The task was to set the share of Nb replaced by W so that Nb (bcc) had a volume per atom of 17.0 Å³, within 0.1 Å³. Calculations with PBE in SIESTA 5.4.2 answered it. The available settings were 0, 25, 50, 75 and 100 %. No others could be used.

A first run at 75 % came out at 16.6 Å³. This was too low. With one run only, the direction was unknown. A run at 100 % gave 16.2 Å³. We drew a straight line through the last two results. It hit the target near 50 %. We ran the closest setting, 50 %, and got 17.0 Å³. That fell within the tolerance. No further run was needed.